The share of Y replaced by Zr at which the lattice parameter a of YB2 (P6/mmm) reaches 3.22 Å, within 0.01 Å, is sought here by calculations with PBEsol in VASP. The settings considered here are restricted to 0, 25, 50, 75 and 100 %.

An initial run is made at 75 % and results in 3.19 Å. As the value lies below the target and one run alone does not indicate the trend, 100 % is tried next, giving 3.15 Å.

A linear estimate from the last two runs places the target near 56 %. The closest setting available is 50 %, and it yields 3.22 Å. With this value, the target of 3.22 Å is met within the tolerance, so the search was ended after three runs.